### Finding the strain along [110] under uniaxial stress at which InTe (rock salt) reaches the wanted transverse strain

The question here is at which strain along [110] under uniaxial stress the transverse strain of InTe (rock salt) reaches 0.7 %, within 0.1 %. I answered it with r2SCAN+D3(BJ) calculations in GPAW. I should say that runs are possible at -2, -1, +1 and +2 % and at nothing in between.

The first run was at +2 %, with a result of -0.7 %.

The value so far is too low. Since a crystal that is stretched in one direction usually shrinks across it, the next setting belongs on the side that corrects this, so I tried +1 %, which gives -0.3 %.

That is an improvement, but not yet enough, so the next setting was -1 %, further in the same direction. It gave 0.3 %.

Going by a straight line through the last two points, the target should be reached near -2.3 %. The nearest available setting, -2 %, gave 0.7 %.

This result is close enough to 0.7 %, so no further runs are needed. The search took four runs in total.